## Search among crystals that contain zirconium for a target density of states near the Fermi level

Among 10 crystals that contain zirconium, I searched for one whose density of states near the Fermi level equals 0.314 states/eV per atom to within 0.040 states/eV per atom, using PBEsol calculations in VASP, one candidate at a time.

From earlier calculations, I have the following values of mean nearest-neighbour distance for the candidates.

| candidate | mean nearest-neighbour distance (Å) |
|---|---|
| Zr3Ga2Cu4 (P-62m) | 2.529 |
| ZrTiNi2 (Heusler) | 2.663 |
| CaZr2Pb2 (P4/nmm) | 3.021 |
| ZrHfNiSi2 (I-4m2) | 2.512 |
| ZrTiGe2 (Pmmn) | 2.645 |
| ScZrNi3Ru3 (P-4m2) | 2.649 |
| Zr2HfNbN4 (P-6m2) | 2.230 |
| LuYZrTa (Pmm2) | 3.063 |
| Zr2NbCN2 (I4mm) | 2.229 |
| ZrMnGa2 (Cmmm) | 2.674 |

To choose among the candidates, I relied on earlier results for crystals that contain zirconium: in these, the density of states near the Fermi level is mostly higher where the mean nearest-neighbour distance is larger. Starting with ScZrNi3Ru3, I obtain 1.012 states/eV per atom. To bring the result down, I turned to Zr2NbCN2, which has a smaller mean nearest-neighbour distance of 2.229 Å. Its result is 0.302 states/eV per atom. With this result, the crystal meets the target value 0.314 states/eV per atom, and no further candidates were needed.